Calculations with PBEsol in VASP are used to find out which biaxial strain in the (0001) plane brings the strain normal to the plane of Ru6SiGe2 (P-6) to 0.98 %, to within 0.09 %. It should be kept in mind that runs are possible only at -1, -0.5, +0.5 and +1 %.

The first run, at +1 %, gives −0.91 %. The current result is too low. From physics it is known that a crystal that is stretched in a plane usually gets thinner across it. Following this, the next run used +0.5 % and gave −0.46 %. The last two results suggest, using a straight line, that the target lies at about −1.10 %. The run at −1 %, the nearest available setting, gives 0.92 %. Since this lies within the tolerance, no further runs are needed.